For CaZrO3 (cubic perovskite), we search for the pressure that gives a maximum zone-centre phonon frequency without LO shift of 958.9 cm⁻¹ within 2.0 cm⁻¹. The calculations use rigid-ion Morse in LAMMPS 22 Jul 2025. Calculations are possible at 0, 1.5, 3 and 4.5 GPa and at no intermediate or further settings.

Our first run uses 0 GPa and returns 925.9 cm⁻¹. A first result below the target at the outermost setting leaves only one direction open. The search therefore turns to 3 GPa and finds 959.2 cm⁻¹. This lies within the tolerance of the target, so the search ends.